The aim is to find the share of F replaced by Cl for which NaF (rock salt) has a mean nearest-neighbour distance of 2.7651 Å, with a tolerance of 0.0200 Å. Each run is a calculation with MACE-MPA-0 in MACE 0.3.16. Results can be looked up for the settings 0, 25, 50, 75 and 100 %, but not for any intermediate setting.

The first run, at 0 %, gives 2.3705 Å. The first run was made at an extreme setting, and the result was below the target. Only one side of the range is left to try. With 50 % the value is 2.6641 Å. From a linear estimate based on the last two runs, the target should lie at about 67 %. Running at 75 %, the closest available setting, gives 2.7754 Å. With this result the target of 2.7651 Å is met, and the search ends.